Target: an electron affinity of 4.168 eV (tolerance 0.020 eV) for WS2 (single layer), to be reached by adjusting the biaxial strain in its plane. Method r2SCAN, code GPAW 26.7.0. Calculations are limited to -0.75, 0, +0.75 and +1.5 %.

Starting at 0 % gives 4.027 eV. Since one run cannot show the direction, and the value is below the target, the next run is at +1.5 %. It yields 4.302 eV. From the last two runs, a linear estimate gives roughly +0.77 %. The closest setting that can be used is +0.75 %. It yields 4.168 eV. This matches the target within tolerance. Three runs in total.